## Finding the strain along [001] under uniaxial stress that gives TiMo7 (C2/m) the wanted mean nearest-neighbour distance

The question for this entry: at which strain along [001] under uniaxial stress does the mean nearest-neighbour distance of TiMo7 (C2/m) reach 2.643 Å, within 0.004 Å? We answer it with PET-OMAD-S calculations in UPET. Calculations can be done at -3, -2, -1 and 0 %, and at no other setting.

A first calculation at -1 % yields 2.671 Å. Our last value was too high, and since stretching a crystal usually moves its atoms apart, we know where to look next. The run at -3 % gives 2.618 Å. The linear estimate from the two latest results is about -2.1 %. At -2 %, the nearest available setting, the result is 2.645 Å. That is within the tolerance, so the search ends here.